Which of the crystals that contain calcium has the entropy at 298 K I want?

The question now is which of 13 crystals that contain calcium has an entropy at 298 K of 12.0 J/(K·mol of atoms), to within 1.0 J/(K·mol of atoms). I calculate the entropy at 298 K with PBEsol in Quantum ESPRESSO, one candidate at a time.

The table below lists the mean atomic mass of each candidate, which is already known.

| candidate | mean atomic mass (u) |
|---|---|
| SrCaS2 (P4/mmm) | 47.95 |
| CaPbF4 (P4/mmm) | 53.88 |
| CaSi2 (CdI2 type) | 32.08 |
| CaAl2Si2 (P-3m1) | 30.04 |
| CaB6 (Pm-3m) | 14.99 |
| Sr2CaSbN (P4/mmm) | 70.22 |
| CaAlSiH (P3m1) | 24.04 |
| Ca4Se3S (Pm-3m) | 53.66 |
| CaPb (P4/mmm) | 123.64 |
| Ca2RuH6 (Fm-3m) | 20.81 |
| CaGe2 (R-3m) | 61.78 |
| CaHg (CsCl type) | 120.33 |
| CaCd2As2 (P-3m1) | 82.95 |

Earlier results for crystals that contain calcium show that those with a higher mean atomic mass mostly have a higher entropy at 298 K. I use this to guide my choice.

To begin, I calculate CaSi2 and obtain an entropy at 298 K of 26.9 J/(K·mol of atoms). Since the value lies above the target, I choose a crystal with a lower mean atomic mass. This is CaB6 (14.99 u), which gives 12.1 J/(K·mol of atoms). That is within the tolerance, so this is the crystal I was looking for.